## Tuning the volume per atom of Ga5InP6 (Cm) through the biaxial strain in the (001) plane

This search concerns Ga5InP6 (Cm). We want its volume per atom to come to 22.13 Å³, within 0.06 Å³, by choosing the biaxial strain in the (001) plane. Each setting is calculated with PBE in the unnamed plane-wave code. The runs are limited to -1.5, 0, +1.5 and +3 %.

We begin with 0 %. This gives 21.76 Å³. The last result was too low. The next step follows from the fact that stretching a crystal usually gives it more volume. We therefore try +1.5 %. The run gives 22.15 Å³. The tolerance is met. The search took two runs in total.